Task: pick out, from 12 crystals of space group P4/nmm that contain oxygen, one with a band gap of 2.8 eV (within 0.1 eV). The band gap comes from r2SCAN runs in the unnamed code, one crystal per run.

We start from known values. Earlier calculations give the formation energy listed here for each candidate.

| candidate | formation energy (eV/atom) |
|---|---|
| LaZnSbO | -1.944 |
| ZnGeO2 | -1.102 |
| LaZnPO | -2.089 |
| CrWPO | -0.963 |
| LaMnAsO | -2.213 |
| LaBiTe2O | -1.724 |
| LaMnPO | -2.247 |
| LaMnBiO | -1.895 |
| KLaTiO4 | -3.268 |
| CrWAsO | -0.853 |
| CaGaO | -1.882 |
| LaMnSbO | -2.037 |

Earlier results for crystals of space group P4/nmm that contain oxygen show a pattern. Those with a higher formation energy mostly have a smaller band gap. This guides our choice.

First up is LaMnPO, with a result of 1.0 eV. The value falls short. We choose KLaTiO4 next, since its formation energy, -3.268 eV/atom, is lower. It gives 2.9 eV. This crystal meets the target of 2.8 eV. The search is complete.